## Which biaxial strain in the (110) plane gives Ba2LuCu3O6 (P4/mmm) the wanted density

Question: at which biaxial strain in the (110) plane does the density of Ba2LuCu3O6 (P4/mmm) reach 7.272 g/cm³, within 0.020 g/cm³? Answered by calculations with PBEsol in the unnamed plane-wave code. Runs can be set up at -2, -1, 0, +1 and +2 %. Intermediate settings are not possible.

The first calculation, at 0 %, yields 7.155 g/cm³. Current value: too low. Since stretching a crystal usually lowers its density, the next setting is -2 %. Result: 7.365 g/cm³. Straight-line estimate: -1.1 %. Next run at the nearest available setting, -1 %. Result 7.259 g/cm³. That meets the target 7.272 g/cm³ within tolerance. Search stopped after three runs.